A search for a wanted mean nearest-neighbour distance among crystals of space group P-3m1

The question is which of 12 crystals of space group P-3m1 has a mean nearest-neighbour distance of 2.928 Å, within 0.040 Å. The mean nearest-neighbour distance is calculated for one candidate at a time, with PBEsol in VASP 6.6.1.

The table below lists the mean atomic mass of each candidate. These values are already known.

```
candidate,mean atomic mass (u)
ZrHfNbN3,67
Cs2ZrHfBr6,101
Li2ScRhO4,28
ScGaBN3,28
Li2FeO2,20
Cd2SnTeSe2,105
Si2Sn,58
Zr7WN8,58
ZnAl2Pt,79
Y2S3,55
LuScGa2O6,46
KBa2Ta3O9,67
```

Within crystals of space group P-3m1, crystals with a higher mean atomic mass mostly show a larger mean nearest-neighbour distance. This comes from earlier results. It guides which candidate we try. The search begins with ZnAl2Pt, which gives 2.532 Å. The value is too low. We therefore choose a crystal with a higher mean atomic mass. That crystal is Cd2SnTeSe2, with 105 u. It gives 2.896 Å. The value meets the target of 2.928 Å. The search ends with this crystal.